For TiNiSi (half-Heusler), I look for the share of Ni replaced by Pt at which the lattice parameter a comes to 5.7825 Å, within 0.0200 Å, using PET-OMat-S in UPET 0.3.1. Keep in mind that the setup allows 0, 25, 50, 75 and 100 % and nothing else.

The first run, at 0 %, gives 5.5765 Å. A value below the target came from the very first run, which used an extreme setting. Only the settings on the opposite side are left, and 50 % is tried next, giving 5.7439 Å. The step helps but falls short, so 100 % is next. It gives 5.8953 Å. The target lies between the results at 50 % and 100 %, so I try 75 %, which lies between them. It gives 5.8207 Å. Although 5.7825 Å falls between the results for the neighbouring settings 50 % and 75 %, neither of them comes within the tolerance, so the search ends without a match. Of the two, 75 % comes closest with 5.8207 Å, and interpolating linearly between them puts the target near 63 %.